For PbSe (Cmcm), the number of layers giving a band gap of 1.246 eV (within 0.020 eV) is determined by a series of LDA runs in FLEUR MaX-R8.1. The geometries were taken from an earlier relaxation with rev-vdW-DF2. Calculations are available for 1, 2, 3 and 4 layers only.

The first calculation, at 3 layers, results in 0.876 eV. This is too low, and the direction of the required change is not known from one run, so a second run is made at 4 layers. It gives 0.806 eV.

The change moved the value away from the target. A run on the other side, at 1 layer, gives 1.244 eV. The target of 1.246 eV is met within the tolerance, and the search is stopped.